At which strain along [010] under uniaxial stress does the band gap of TiO2 (Pnma) reach 4.433 eV, to within 0.009 eV? Calculations with DD-r2SCANH in the unnamed plane-wave code are used to find out. The crystal structures had been relaxed beforehand with another method, HSE06. Runs are possible at -1.5, 0, +1.5 and +3 % and at no other settings.

A first calculation at +3 % yields 4.388 eV. With the first run already at an end of the range and its value too low, there was just one direction left to go. Moving that way to 0 % gave 4.503 eV.

A linear estimate from the last two runs puts the target at roughly +1.8 %. We therefore run at +1.5 %, the closest available setting, and obtain 4.439 eV. That is close enough to the target to count, and the search ends here.

The following table summarises each run in turn, in the order in which the calculations were done.

| strain (%) | band gap (eV) |
|---|---|
| 3 | 4.388 |
| 0 | 4.503 |
| 1.5 | 4.439 |